Aim: find the biaxial strain in the (10-10) plane at which SiSn7 (P3m1) has a volume per atom of 33.621 Å³, within 0.050 Å³, using r2SCAN in VASP. The only available settings are -0.75, 0, +0.75 and +1.5 %.

A first run at 0 % yields 33.248 Å³. Because stretching a crystal usually gives it more volume, a value that is too low points to +1.5 % as the next setting. It gives 33.967 Å³.

From the last two runs, a straight line points to about +0.78 %. Running at the nearest setting, +0.75 %, gives 33.608 Å³. That is close enough to the target of 33.621 Å³, and the search stops after three runs.

The runs described above are listed below in the order they were made.

```
strain (%),volume per atom (Å³)
0,33.248
1.5,33.967
0.75,33.608
```